## Looking for the right effective hole mass among crystals that contain aluminium

We are looking for a crystal with an effective hole mass of 0.69 mₑ, within 0.05 mₑ, among 14 crystals that contain aluminium. The effective hole mass of each candidate is calculated with mBJ in VASP, one by one. Before these calculations, the structures had been relaxed with PBEsol.

From previous calculations, the candidates have these values of band gap:

```json
[
  {"candidate": "Al2InF9 (P4/mmm)", "band gap (eV)": 8.331},
  {"candidate": "Al2GaAs3 (Imm2)", "band gap (eV)": 2.178},
  {"candidate": "Al4SbAs3 (R3m)", "band gap (eV)": 1.300},
  {"candidate": "Al5InSb6 (Pm)", "band gap (eV)": 1.521},
  {"candidate": "GaAl3As4 (P-43m)", "band gap (eV)": 1.885},
  {"candidate": "AlGa2InSb4 (Cm)", "band gap (eV)": 0.595},
  {"candidate": "ScAlInN3 (C2/m)", "band gap (eV)": 2.826},
  {"candidate": "Al3Ga4As7 (C2)", "band gap (eV)": 2.039},
  {"candidate": "GaAl3As4 (P3m1)", "band gap (eV)": 1.888},
  {"candidate": "AlGaBN3 (P3m1)", "band gap (eV)": 4.185},
  {"candidate": "Al3As2P (Cm)", "band gap (eV)": 2.159},
  {"candidate": "AlGa3In2P6 (Cm)", "band gap (eV)": 2.054},
  {"candidate": "Sc2AlBiO6 (Cm)", "band gap (eV)": 2.566},
  {"candidate": "Al5GaSb4P2 (Cm)", "band gap (eV)": 1.102}
]
```

For crystals that contain aluminium, earlier results show that band gap and effective hole mass tend to rise together: a larger band gap mostly means a larger effective hole mass. We use this to pick the next candidate. Al3As2P goes first, and its effective hole mass comes out at 0.34 mₑ. The value lies below the target. A crystal with a larger band gap should help, so ScAlInN3 (2.826 eV) is next, giving 0.65 mₑ. So this is the crystal we set out to find, and it took two runs to get there.